We search for the share of Ga replaced by Gd that gives Ga2O3 (C2/m) a mean nearest-neighbour distance of 2.081 Å within 0.020 Å. The mean nearest-neighbour distance is calculated with PBEsol in the unnamed plane-wave code. Only the settings 0, 25, 50, 75 and 100 % are available for calculation.

A first calculation at 0 % gives 1.867 Å. A value that is too low at the end of the range leaves only one direction open. This was the case for the first run. The next run used 50 %. The calculation gave 2.023 Å. A linear estimate from the last two runs places the target near 69 %. The run at 75 %, the nearest available setting, gives 2.067 Å. The deviation from 2.081 Å is within the tolerance. In total, the search took three runs.